This section asks which biaxial strain in the (100) plane gives CePtSi2 (Cmcm) a density of 8.596 g/cm³, within 0.009 g/cm³, and answers it with PBE calculations in GPAW 26.7.0. Calculations can be done at -1, -0.5, 0, +0.5 and +1 % and at no other setting.

Starting at 0 %, the result is 8.569 g/cm³. It is known that stretching a crystal usually lowers its density. With the current value too low, the search continues at -1 %, which yields 8.662 g/cm³. The last two runs, joined by a straight line, point to about -0.29 %. At -0.5 %, the nearest setting available, the result is 8.615 g/cm³. The search ends without a setting within the tolerance. Between -0.5 % and 0 %, which are adjacent, the result crosses 8.596 g/cm³, and -0.5 % comes closest with 8.615 g/cm³. Interpolating linearly between them gives roughly -0.29 %.

Every run described above is included in the table below, which keeps the order in which the runs were made.

| strain (%) | density (g/cm³) |
|---|---|
| 0 | 8.569 |
| -1 | 8.662 |
| -0.5 | 8.615 |